For Nb8C5N (Cmmm), the density is to be brought to 7.63 g/cm³, within 0.01 g/cm³, by varying the biaxial strain in the (010) plane. Calculations with PET-OMat-S in UPET supply the values. Results can be obtained at -1.5, -1, -0.5 and 0 %, but not at intermediate settings.

The first run, at −1.5 %, gives 7.79 g/cm³. The current result is too high, and stretching a crystal usually lowers its density. This points to −1 % as the next setting. The run there gives 7.74 g/cm³. By a linear estimate from the two most recent runs, the target lies at about +0.10 %. At 0 %, the nearest available setting, the result is 7.63 g/cm³. The search ends here, after three runs. The result is within the tolerance.